Here the question is which of 11 crystals of space group I-42m reaches a minimum direct gap of 1.18 eV, within 0.06 eV. We answer it by calculating one candidate after another with PBEsol in GPAW 26.7.0. The crystal structures rest on a relaxation with r2SCAN, carried out before the present calculations.

Each candidate's mean atomic mass is known in advance, as the following table shows.

```
candidate	mean atomic mass (u)
Zn2InCuS4	54.7
TiCdCu2Se4	75.4
ZrTi2GeO8	32.3
Zn2GaCuS4	49.0
Zn2GaAgSe4	78.0
ScTi2AgO6	34.5
Ag3AsS4	65.8
YTi2AgO6	38.9
K3AsS4	40.1
ZnIn2Se4	87.3
ZrCdCu2Se4	80.8
```

For crystals of space group I-42m, earlier results link a higher mean atomic mass to a smaller minimum direct gap in most cases, and the search relies on this link.

The first candidate is K3AsS4, and its minimum direct gap is 2.19 eV.

Too high, so we pick a crystal with a higher mean atomic mass. The choice is TiCdCu2Se4, at 75.4 u, which gives 0.58 eV.

A straight line through the last two results puts the target at a mean atomic mass of about 62.2 u. Of the candidates left, Ag3AsS4 comes nearest with 65.8 u, and it gives 0.38 eV.

The result for Ag3AsS4 moves away from the target, against the rule of thumb, so the mean atomic mass is not all that matters. The search goes on. Since the value is too low, the search moves to Zn2GaCuS4, whose mean atomic mass is lower at 49.0 u. Its result is 1.20 eV.

This crystal fits the target of 1.18 eV, and the search concludes after four runs in total.